Target: a density of 5.717 g/cm³ for Sn2TeSeS2 (P3m1), within 0.010 g/cm³. Variable: biaxial strain in the (0001) plane. Method: PBE+D3(BJ) in Quantum ESPRESSO. The available settings are limited to -2, -1, 0, +1 and +2 %.

First run, at 0 %: 5.580 g/cm³. The last result was too low. Given that stretching a crystal usually lowers its density, -1 % is chosen next. It yields 5.643 g/cm³. The last two runs, joined by a straight line, put the target near -2.2 %. The run at -2 %, the closest setting available, gives 5.712 g/cm³. This meets the target of 5.717 g/cm³ within tolerance, so no further runs are needed.

The following table lists each of the runs above in the order in which they were carried out.

| strain (%) | density (g/cm³) |
|---|---|
| 0 | 5.580 |
| -1 | 5.643 |
| -2 | 5.712 |